The aim here is to find the biaxial strain in the (010) plane at which Ta2WCN2 (Pm) has a density of 13.645 g/cm³, within 0.050 g/cm³, using PBE calculations in Quantum ESPRESSO. Runs are possible at -2.4, -1.2, 0, +1.2 and +2.4 % and at no other setting.

At +1.2 %, the initial run yields 13.895 g/cm³.

At this point the result is too high. It is known that stretching a crystal usually lowers its density, so the search moves to +2.4 %, obtaining 13.636 g/cm³. This lies within the tolerance, so the search ends.